## The density of crystals that contain antimony: finding a suitable crystal

The problem is to find which of 10 crystals that contain antimony has a density of 8.222 g/cm³, within 0.200 g/cm³. The density is calculated with PET-MAD-S 1.6 in UPET, for one candidate at a time.

The known values of the mean atomic mass for the candidates are given in the following table.

| candidate | mean atomic mass (u) |
|---|---|
| Li4AgAuSb2 (P-4m2) | 72 |
| Al6SbAs3P2 (P3m1) | 48 |
| LiSbS2 (R3m) | 48 |
| TlSb2 (P6/mmm) | 149 |
| Ga3InSb3As (Amm2) | 96 |
| PdSbTe (P2_13) | 119 |
| AuSb2 (Pa-3) | 147 |
| Cu3SbS4 (I-43m) | 55 |
| GaSb (wurtzite) | 96 |
| InSbS2 (P-6m2) | 75 |

Among crystals that contain antimony, a higher mean atomic mass has mostly gone together with a higher density in earlier results. We use this tendency to choose among the candidates.

The first candidate is Al6SbAs3P2. Its density comes out as 3.413 g/cm³. As the result is too low, we proceed to PdSbTe, whose mean atomic mass of 119 u is higher. The calculation gives 8.178 g/cm³. This meets the requirement, and the search is complete after two runs.